Which share of N replaced by S gives the lattice parameter a we want for TaNbN2 (P-3m1)

This search looks for the share of N replaced by S at which the lattice parameter a of TaNbN2 (P-3m1) hits 2.9361 Å to within 0.0050 Å, using PBEsol as implemented in VASP. Runs are possible only at 0, 5.56, 12.5 and 25 %.

We start at 12.5 % and get 2.9463 Å.
That is too high, and a single run does not tell us which way to go, so we make a second run at 25 %. It gives 2.9627 Å.
Drawing a straight line through the last two points puts the target near 4.7 %. So we go to 5.56 %, which gives 2.9200 Å.
The search ends without a match. The target of 2.9361 Å lies between the results for 5.56 % and 12.5 %, which are neighbouring settings, but neither result is within the tolerance. The closer one is 12.5 %, with 2.9463 Å. A straight line between the two results reaches the target at about 9.8 %.